Finding the strain along [001] under uniaxial stress that gives TaNO (C2/m) a chosen transverse strain

At what strain along [001] under uniaxial stress does the transverse strain of TaNO (C2/m) come to -0.272 %, give or take 0.050 %? This search answers the question with MACE-MPA-0 calculations run in MACE 0.3.16. Runs are available at -1.6, -0.8, +0.8 and +1.6 % and at no other settings.

We begin at -1.6 % and obtain 0.524 %. The value obtained so far is too high. Since a crystal that is stretched in one direction usually shrinks across it, the next run uses +0.8 %, which gives -0.264 %. The result is close enough to the target of -0.272 %, and no further runs are needed.